Tuning the lattice parameter b of Re3B (Cmcm) by pressure

The aim is to find the pressure that brings the lattice parameter b of Re3B (Cmcm) to 9.28 Å, within 0.01 Å. Each run is an r2SCAN calculation in the unnamed code. For reference, the available settings are 0, 3, 6 and 9 GPa, and no others.

The first run, at 0 GPa, gives 9.34 Å. The value so far is too high. Since pressure usually shortens the lattice parameters, the next run moves to 6 GPa, which gives 9.30 Å. The last two points define a straight line that meets the target at about 9.0 GPa. At 9 GPa, the closest available setting, the value is 9.28 Å. The value is now close enough to 9.28 Å, and the search ends after three runs.